Screening germanium-doped crystals that contain oxygen by substitution energy: a guide for beginners

Here we search among 11 germanium-doped crystals that contain oxygen for a crystal with a substitution energy of 2.41 eV, give or take 0.20 eV. Each candidate is calculated separately with PBEsol in the unnamed plane-wave code.

The change in volume per atom of each candidate is already known from earlier calculations, and the table below lists it.

| candidate | crystal structure | defect | change in volume (%) |
|---|---|---|---|
| LaBiTeO2 | I4mm | Ge-doped, cell of 25 atoms | 1.3 |
| NaAlO2 | R-3m | Ge-doped, cell of 64 atoms | 1.5 |
| LaGaO3 | R-3c | Ge-doped, cell of 30 atoms | 1.6 |
| Al2NiO4 | spinel | Ge-doped, cell of 56 atoms | 0.7 |
| LaAsO4 | I4_1/a | Ge-doped, cell of 24 atoms | 0.6 |
| Al2CuO4 | spinel | Ge-doped, cell of 28 atoms | 1.2 |
| CdSnO3 | Pnma | Ge-doped, cell of 40 atoms | -1.8 |
| Al2PbO4 | Ama2 | Ge-doped, cell of 42 atoms | 0.4 |
| Pb3O4 | Pbam | Ge-doped, cell of 28 atoms | -0.1 |
| ZnSi2SnO7 | C2 | Ge-doped, cell of 33 atoms | 1.4 |
| Li2PNO2 | Cmc2_1 | Ge-doped, cell of 36 atoms | 2.9 |

Earlier work on germanium-doped crystals that contain oxygen shows a trend that helps here, since a larger change in volume per atom tends to come with a higher substitution energy. Following this trend, we can pick the next candidate more sensibly.

For Ge-doped CdSnO3, the first candidate, the result is 0.37 eV. That falls short of the target, so we move to a larger change in volume per atom and calculate Ge-doped Pb3O4 (-0.1 %). The result is 0.06 eV. The rule of thumb did not work for Ge-doped Pb3O4, whose result lies further from the target. The change in volume per atom is evidently not the whole story, and we keep searching. Since the result is too low, the next candidate should have a larger change in volume per atom. Ge-doped LaBiTeO2, at 1.3 %, gives 0.97 eV. Since the result is too low, the next candidate should have a larger change in volume per atom. Ge-doped LaGaO3, at 1.6 %, gives 2.29 eV. That is close enough to 2.41 eV, which makes this crystal the one we wanted. We needed four runs to find it.